The aim here is to find the biaxial strain in the (001) plane at which AlGa2N3 (Cc) attains a band gap of 4.343 eV, to within 0.010 eV. The band gap is computed with PBE0@PBE in GPAW 26.7.0. The geometries were taken from an earlier relaxation with PBE. No settings other than -3, -2, -1 and 0 % were considered in the runs.

At 0 %, the initial run returns 4.242 eV. A value that is too low at the very end of the range leaves only one direction open. The search accordingly moves to -1 %, where the result is 4.341 eV. The value falls within the tolerance, and the search stops here, having used two runs.